**Finding the share of In replaced by Ga at which InHgPSe (R3m) reaches a chosen lattice parameter a**

This part asks at which share of In replaced by Ga the lattice parameter a of InHgPSe (R3m) comes to 4.244 Å, with a tolerance of 0.004 Å. To answer this, calculations were run with PET-OMat-S in UPET. Only a fixed set of settings is available for the runs, namely 0, 7.69, 14.29 and 25 %.

Starting at 14.29 %, the calculated value is 4.257 Å. So far the value is too high, and one run cannot tell which way to go. The second run, at 0 %, gives 4.289 Å. From the last two runs, a straight line would reach the target near 20.1 %. Since the nearest available setting is 25 %, the next run uses it and gives 4.235 Å. In the end, no setting meets the tolerance. The target of 4.244 Å is bracketed by the neighbouring settings 14.29 % and 25 %, of which 25 % is closer, giving 4.235 Å. If the result changes linearly between them, the target would be reached at about 20.6 %.